At which biaxial strain in the (001) plane does Li4GeO4 (P-1) attain an in-plane stress of 2.76 GPa, to within 0.30 GPa? This was determined from PBEsol calculations performed with VASP. Calculations are available only at the following settings: -2, -1, +1 and +2 %.

The first setting, -1 %, gives a value of -1.59 GPa. Because more stretching needs more tensile stress, a value that is too low indicates on which side the target lies. The next run was therefore made at +1 % and yielded 1.46 GPa. The straight line through the last two points meets the target at roughly +1.9 %. We therefore ran +2 %, the nearest available setting, and obtained 2.81 GPa. This agrees with the target of 2.76 GPa within the tolerance, and the search ends after three runs.